For HgO (P3_221), we seek the strain along [1-100] under uniaxial stress at which the volume per atom comes to 17.109 Å³ within 0.009 Å³, using PBE+D3(BJ) calculations in the unnamed plane-wave code. Calculations are available only at -0.75, 0, +0.75 and +1.5 %, so the answer must be chosen from these settings.

The search begins at −0.75 % with a value of 17.057 Å³. It is known that stretching a crystal usually gives it more volume. The present value is too low, so the search moves to 0 % and obtains 17.109 Å³. This agrees with the target of 17.109 Å³ within the tolerance, so the search ends after two runs.